**Finding the strain along [001] under uniaxial stress at which MnFe3 (C2/m) reaches a target density**

At which strain along [001] under uniaxial stress does the density of MnFe3 (C2/m) reach 8.34 g/cm³, within 0.02 g/cm³? This question is answered by calculations with PBE in VASP 6.6.1. Runs are available at 0, +1.5, +3 and +4.5 % and at no other settings.

At 0 %, the calculation yields 8.46 g/cm³. Because the current value is too high and stretching a crystal usually lowers its density, the setting is moved accordingly. The run at +3 % gives 8.28 g/cm³. A linear estimate from the last two runs places the target near +2.0 %. We therefore run at +1.5 %, the closest setting available, and obtain 8.38 g/cm³. Since +1.5 % and +3 % are neighbouring settings whose results bracket the target of 8.34 g/cm³, and neither result is within the tolerance, no available setting satisfies the condition. The nearest result is 8.38 g/cm³, obtained with +1.5 %. By linear interpolation the target corresponds to about +2.1 %.